The task is to find, among 14 films that contain niobium, one with a surface energy of 2.987 J/m² within 0.100 J/m². Candidates are calculated one by one with PBE in VASP.

The table gives the mean nearest-neighbour distance of the candidates, known from earlier calculations.

| candidate | crystal structure | film | mean nearest-neighbour distance (Å) |
|---|---|---|---|
| TaNbTc2(110) | Heusler | 9.0 Å | 2.6757 |
| TaNbN2(100) | Imm2 | 7.4 Å | 2.1474 |
| NbVO4(100) | P-42_1m | 4.7 Å | 1.8669 |
| NbPt2(010) | Immm | 6.0 Å | 2.7701 |
| LaNbSi2O8(100) | I-4m2 | 10.4 Å | 1.7383 |
| TaNbO5(010) | P2_1/m | 9.6 Å | 1.8826 |
| NbBiO4(010) | P2/c | 11.5 Å | 1.9776 |
| Ta2NbC3(010) | Immm | 9.0 Å | 2.1385 |
| Zr2NbN3(10-10) | P-3m1 | 11.1 Å | 2.1549 |
| TaNbCN(11-20) | P3m1 | 6.0 Å | 2.1119 |
| TaNbAsP(010) | Imm2 | 6.9 Å | 2.5193 |
| NbInO4(001) | P2/c | 10.4 Å | 1.9464 |
| NbAlCo2(110) | P4/mmm | 4.0 Å | 2.4758 |
| TaNb3V2N6(10-10) | P-62m | 13.0 Å | 2.1051 |

Earlier results for films that contain niobium show that those with a larger mean nearest-neighbour distance mostly have a higher surface energy. This guides the choice among the candidates.

For the first candidate, TaNb3V2N6(10-10), the surface energy comes out as 2.706 J/m². Too low, so the search moves to a larger mean nearest-neighbour distance. The choice is TaNbN2(100), with 2.1474 Å, which gives 2.944 J/m². Its result meets the target of 2.987 J/m² within the tolerance, and the search among the crystals ends.